A band gap of 2.54 eV, within 0.10 eV, is sought among 13 crystals that contain aluminium. Candidates are calculated one after another with PBE0@PBE in GPAW. The geometries come from an earlier relaxation with PBEsol.

For all candidates, the mean atomic mass is known in advance. The values are as follows.

```
candidate          mean atomic mass (u)
AlSb (wurtzite)                   74.37
MgAl2S4 (spinel)                  29.50
Al2Ga4AsP5 (Pmm2)                 46.89
Al2Ga2As3P (Pm)                   56.14
AlGa7N8 (P3m1)                    39.19
Al4Bi2O9 (Pbam)                   44.66
AlGa2Sb3 (Cm)                     88.62
Al2BN3 (P-3m1)                    17.80
AlInO3 (R32)                      37.96
Al8SbAs3P4 (R3m)                  42.89
AlGaAsP (Pmm2)                    50.65
YAl2InN4 (P-42m)                  39.21
GaAlAs2 (P-4m2)                   61.64
```

For crystals that contain aluminium, earlier results link a higher mean atomic mass with a smaller band gap in most cases. The choice of the next candidate followed this rule. GaAlAs2 is calculated first. Its band gap comes out as 2.43 eV. The result is below the target. So the next candidate has a lower mean atomic mass: Al2Ga2As3P, at 56.14 u. It gives 2.43 eV. This falls short of the target. AlGaAsP is chosen next, since its mean atomic mass of 50.65 u is lower. The result is 2.49 eV. The crystal meets the condition. The search took three runs.